## The elastic constant C12 of crystals that contain silver: finding a match to a target

The task: find which of 8 crystals that contain silver reaches an elastic constant C12 of 53 GPa, within 3 GPa, calculating one candidate at a time with r2SCAN in VASP 6.6.1. For each candidate, the volume per atom is known from earlier calculations:

```
candidate	structure	volume per atom (Å³)
Ni2AgGe	Heusler	12.9
Ag2O	Pn-3m	17.9
SrAgO2	P4/mmm	14.9
Ag2Se	Pn-3m	30.0
AgGaS2	I-42d	21.5
Cs2AgSbBr6	Fm-3m	35.4
Ag2S	Pn-3m	26.0
BeAg2PbS4	I-42m	21.8
```

The choice is guided by earlier results for crystals that contain silver: where the volume per atom is larger, values of elastic constant C12 are mostly lower.

First comes Cs2AgSbBr6, which gives 17 GPa.

That is too low, so a crystal with a smaller volume per atom comes next: Ag2Se, with 30.0 Å³. It gives 42 GPa.

Linear estimate from the last two results: a volume per atom of about 27.6 Å³. Next is Ag2S, nearest at 26.0 Å³, giving 51 GPa.

That meets the target of 53 GPa, and the search stops after three runs.